**Search among crystals that contain magnesium for a chosen band gap**

The target is a band gap of 1.658 eV, with a tolerance of 0.070 eV. The candidates are 11 crystals that contain magnesium. The band gap comes from r2SCAN calculations in GPAW, one crystal at a time.

The table lists the formation energy of each candidate, taken from earlier calculations.

```
candidate             formation energy (eV/atom)
MgZn (CsCl type)                         -0.0644
MgZnCd2Te4 (Cm)                          -0.6769
MgCd2Se2S (P3m1)                         -0.9520
MgCdHg2Te4 (Pmm2)                        -0.5111
Mg3Zn2Cd3Te8 (Pm)                        -0.7366
Mg2AgGe (F-43m)                           0.0789
MgCuPI (Pmm2)                            -0.3835
Mg2Si (antifluorite)                     -0.2087
CaMgMo2N6 (Cm)                           -0.6241
Mg3Sb2As4 (P-43m)                        -0.2063
Mg3Zn3Se4S2 (Pmn2_1)                     -1.2014
```

For crystals that contain magnesium, the band gap mostly falls as the formation energy rises. Earlier results show this. The choice of the next candidate follows it.

1. The search starts with Mg3Zn3Se4S2. The result is 2.670 eV.
2. This is too high. A crystal with a higher formation energy is next: Mg3Zn2Cd3Te8, with -0.7366 eV/atom. It gives 1.647 eV.

The crystal meets the target. No further candidates are needed.